At which biaxial strain in the (0001) plane does the effective hole mass of WSe2 (P6_3/mmc) come to 0.895 mₑ, within 0.005 mₑ? This was answered with LDA calculations in GPAW. All structures were taken from prior relaxations with PBE+D3(BJ). Runs were possible only at -1, -0.5, 0, +0.5 and +1 %.

The first run, at 0 %, gave 0.834 mₑ. Since the result was too low and the direction was not yet known, a run at +0.5 % was added. It returned 0.808 mₑ. From a straight line through the last two points, the target lay at about -1.17 %. A run at the nearest available setting, -1 %, returned 0.893 mₑ. This was close enough to 0.895 mₑ to end the search. In total it took three runs.